The aim is to identify which of 11 films that contain carbon has a minimum direct gap of 1.2 eV within 0.2 eV. Candidates are calculated one after another with r2SCAN in the unnamed plane-wave code.

Below, each candidate is listed with its mean nearest-neighbour distance from earlier calculations.

```
candidate	crystal structure	film	mean nearest-neighbour distance (Å)
KCSN(010)	Pbcm	9.9 Å	1.706
CdCN2(11-20)	R-3m	15.9 Å	1.499
K2PtC2(11-20)	P-3m1	7.6 Å	2.029
CsCSN(100)	Pnma	8.2 Å	1.793
ZrHfC2(10-10)	R-3m	3.8 Å	2.162
KCaCO3F(11-20)	P-6m2	5.2 Å	1.772
HfSiC2(11-20)	R3m	9.8 Å	1.928
CO2(001)	P4_12_12	12.7 Å	1.339
GeSn5C4(11-20)	R3m	7.5 Å	2.186
Sc2SeC(11-20)	R3m	7.6 Å	2.199
SnGeSiC(11-20)	R3m	7.5 Å	2.044
```

Earlier results for films that contain carbon show that those with a larger mean nearest-neighbour distance mostly have a smaller minimum direct gap. This is used to guide the choice of candidates.

The calculation of CO2(001) is carried out first and gives 6.5 eV. This result is above the target, so a crystal with a larger mean nearest-neighbour distance is taken next: K2PtC2(11-20), whose mean nearest-neighbour distance is 2.029 Å. It gives 0.5 eV. Drawing a straight line through the last two points, the target should sit near a mean nearest-neighbour distance of 1.948 Å. HfSiC2(11-20) is nearest among those left, with 1.928 Å, and comes out at 1.2 eV. The target is thereby met within the tolerance, and this crystal is taken as the one looked for.